We want to find the biaxial strain in the (010) plane at which PbZrO3 (Amm2) has a volume per atom of 14.00 Å³, with a tolerance of 0.02 Å³. To do this, we run LDA calculations in CP2K 2026.2 at several settings. Keep in mind that the search is limited to the settings -1, -0.5, 0, +0.5 and +1 %, because runs can only be carried out at these.

At 0 %, the starting point, the calculation yields 14.08 Å³. The result so far is too high. Since stretching a crystal usually gives it more volume, the next setting should lie on the side that corrects this, so we ran -1 %, which gave 13.91 Å³. Drawing a straight line through the last two results, we expect the target near -0.47 %. We take the closest setting we can, -0.5 %, and get 13.99 Å³. This meets the target within the tolerance, and the search stops here. All together, three runs were made.